At what strain along [0001] under uniaxial stress does the volume per atom of Y3InN4 (R-3m) reach 13.701 Å³, to within 0.009 Å³? This question is addressed here by calculations with PBEsol in Quantum ESPRESSO. The set of settings at which calculations were possible is limited to -2.4, -1.6, -0.8 and 0 %.

The search begins at -2.4 %, where the value obtained is 13.642 Å³. The search has so far produced a value that is too low. As stretching a crystal usually gives it more volume, the next run is made at -1.6 %, which returns 13.701 Å³. This value meets the target of 13.701 Å³ within the tolerance, so no further runs are required.